## Which of the crystals that contain zinc has the wanted bulk modulus

Question: which of 13 crystals that contain zinc has a bulk modulus of 136.5 GPa, within 4.0 GPa? The bulk modulus is calculated with PBEsol in the unnamed plane-wave code, one candidate at a time. Known mean nearest-neighbour distance, taken from earlier calculations, per candidate:

| candidate | structure | mean nearest-neighbour distance (Å) |
|---|---|---|
| MgZn2O3 | P3m1 | 1.97 |
| ZnSnSbP | Cc | 2.47 |
| ZnCd5O6 | P31m | 2.09 |
| Zn2GaPN4 | I-4 | 1.79 |
| Mg2ZnCdO4 | P3m1 | 1.99 |
| ZnO | wurtzite | 1.97 |
| ZnCdO2 | Cm | 2.02 |
| Zn2CdO3 | Cmc2_1 | 2.00 |
| ZnAg2SnS4 | I-42m | 2.39 |
| ZnSiSb2 | I-42d | 2.59 |
| Cu2ZnSnS4 | I-42m | 2.30 |
| ZnSiSbAs | I2_12_12_1 | 2.46 |
| Zn2Sn2Sb3P | C2 | 2.51 |

For crystals that contain zinc, earlier results indicate that the bulk modulus is mostly lower where the mean nearest-neighbour distance is larger. The search uses this to decide which candidate to try. The first candidate is ZnSiSb2. Its bulk modulus is 56.7 GPa. The result is below the target. ZnCd5O6 has a smaller mean nearest-neighbour distance (2.09 Å) and is tried next. It gives 110.2 GPa. A straight line through the last two points meets the target near a mean nearest-neighbour distance of 1.84 Å. Among those left, Zn2GaPN4 is nearest with 1.79 Å. Its result is 195.4 GPa. Linear estimate: a mean nearest-neighbour distance of about 2.00 Å. Nearest remaining candidate: Zn2CdO3, with 2.00 Å. Result: 130.8 GPa. Below the target. A smaller mean nearest-neighbour distance is needed, so MgZn2O3 comes next, with 1.97 Å. Its result is 135.6 GPa. This is the crystal searched for. The search ends.